For SnPb3 (P3m1), I want to know at which pressure the lattice parameter a equals 4.6834 Å to within 0.0030 Å. I run VASP with LDA at a series of settings to find out. I have set up calculations at 0, 0.5, 1 and 1.5 GPa only. Settings between these values are not possible.

I started at 0 GPa, which gives 4.7461 Å. The value so far was too high. Since pressure usually shortens the lattice parameters, I moved to 1 GPa, on the side this points to, and obtained 4.7032 Å. From a straight line through the two most recent points, the target should be near 1.46 GPa. Running at 1.5 GPa, the closest available setting, gives 4.6841 Å. This is within the tolerance, so I stopped the search after three runs.